The aim was to find, among 11 crystals with the zinc-blende structure, a crystal whose density is 4.706 g/cm³ to within 0.200 g/cm³. Each candidate was calculated separately using vdW-DF in VASP. Each candidate's mean atomic mass, which was available beforehand, is given below.

```
candidate  mean atomic mass (u)
BN                         12.4
GaF                        44.4
BeTe                       68.3
HgS                       116.3
GaP                        50.3
SiC                        20.0
GaAs                       72.3
GaSb                       95.7
HgSe                      139.8
HgTe                      164.1
BAs                        42.9
```

The choice of the next candidate is guided by earlier results for crystals with the zinc-blende structure, in which a higher mean atomic mass mostly coincided with a higher density.

The calculation for HgSe, the first candidate, gives 7.070 g/cm³. The value is too high. Moving to a lower mean atomic mass, the next candidate was BeTe, with 68.3 u, and it gave 4.794 g/cm³. The result agrees with 4.706 g/cm³, which identifies this crystal as the one sought.